Our task is to find, among 15 sheets that contain bromine, a crystal whose electron affinity is 5.246 eV, within 0.100 eV. Each candidate is calculated in turn with LDA, using SIESTA. Earlier calculations have already provided the mean nearest-neighbour distance for all candidates. They are collected in the following table.

| candidate | form | mean nearest-neighbour distance (Å) |
|---|---|---|
| Zn3NiBr8 | single layer | 2.525 |
| HfBrN | 2 layers | 2.342 |
| CuBr | single layer | 2.464 |
| MoTe4Br | 2 layers | 2.773 |
| MgBr2 | single layer | 2.654 |
| LiBrO4 | single layer | 1.703 |
| PbBrF | single layer | 2.705 |
| ZnSnBr6 | single layer | 2.593 |
| ZrBrN | single layer | 2.322 |
| MnBr2 | single layer | 2.625 |
| Zn3CdBr8 | single layer | 2.601 |
| CdNi2Br6 | single layer | 2.515 |
| InBiBr6 | single layer | 2.700 |
| MgIBr | single layer | 2.750 |
| ZnGeBr6 | single layer | 2.512 |

We let earlier results for sheets that contain bromine guide the choice. In those, a larger mean nearest-neighbour distance mostly came with a smaller electron affinity. We begin with ZnGeBr6, for which the calculation gives 5.633 eV. This is too high, so we turn to a crystal with a larger mean nearest-neighbour distance: Zn3CdBr8, whose mean nearest-neighbour distance is 2.601 Å. It gives 3.340 eV. By a straight-line estimate, we want a mean nearest-neighbour distance of about 2.527 Å. The remaining candidate closest to this is Zn3NiBr8, at 2.525 Å, and it gives 5.379 eV. The value lies above the target. Moving to a larger mean nearest-neighbour distance, we calculate ZnSnBr6, whose mean nearest-neighbour distance is 2.593 Å, and get 5.279 eV. This is the crystal we were looking for, and the search ends here after four runs.